Sought: the biaxial strain in the (11-20) plane that gives NaS (P6_3/mmc) a density of 2.158 g/cm³ ± 0.009 g/cm³. Method: PET-MAD-S 1.6. Program: UPET 0.3.1. Calculations are available only at -3, -1.5, 0, +1.5 and +3 %.

An initial calculation at 0 % gives 2.088 g/cm³. The result is too low. The next setting, -3 %, was taken on the side indicated by the fact that stretching a crystal usually lowers its density. It gave 2.177 g/cm³. Since the results at -3 % and 0 % bracket the target, -1.5 % is tried next and gives 2.131 g/cm³. Between the adjacent settings -3 % and -1.5 % the result passes the target 2.158 g/cm³, but neither value is within the tolerance. The nearest result belongs to -3 % and is 2.177 g/cm³. Interpolating linearly, the target would be reached at about -2.4 %.

The following table lists all runs, ordered by time of execution.

```
strain (%),density (g/cm³)
0,2.088
-3,2.177
-1.5,2.131
```